# Locating a chosen density among crystals of two elements

This section searches 16 crystals of two elements for a crystal with a density of 3.5 g/cm³, to within 0.5 g/cm³. Each candidate in turn is calculated in GPAW with PBE.

As a guide, the known mean atomic mass of each candidate is collected in the table that follows.

| candidate | structure | mean atomic mass (u) |
|---|---|---|
| Si3C | C2/m | 24.1 |
| Pt2B | P6_3/mmc | 133.7 |
| Li5Sn2 | R-3m | 38.9 |
| GeO2 | P4_2/mnm | 34.9 |
| CuW | P4/nmm | 123.7 |
| SiS2 | I-42d | 30.7 |
| Si11C | C2 | 26.7 |
| TiGe | P4/nmm | 60.2 |
| RhW | CsCl type | 143.4 |
| GaSe | rock salt | 74.3 |
| Sr4P3 | I-43d | 63.3 |
| AlAu | CsCl type | 112.0 |
| TiS | WC type | 40.0 |
| CaNi5 | P6/mmm | 55.6 |
| NiRu | P4/mmm | 79.9 |
| SiO2 | I4/mmm | 20.0 |

Among crystals of two elements, a higher mean atomic mass has mostly gone together with a higher density in earlier results, and the search makes use of this.

For GaSe, the first candidate, the calculation gives 5.9 g/cm³.

The result lies above the target. The next candidate therefore has a lower mean atomic mass, namely CaNi5 at 55.6 u, and gives 6.7 g/cm³.

Here the rule of thumb fails, as the value for CaNi5 has moved away from the target. Other factors besides the mean atomic mass must play a part, and further candidates are needed. With the last value too high, SiS2 is taken next, as its mean atomic mass (30.7 u) is lower. The calculation yields 2.2 g/cm³.

A straight line through the last two results puts the target at a mean atomic mass of about 37.9 u. Of the crystals left, Li5Sn2 comes nearest, at 38.9 u, and gives 3.6 g/cm³.

This crystal is the one sought, and the search ends after four runs.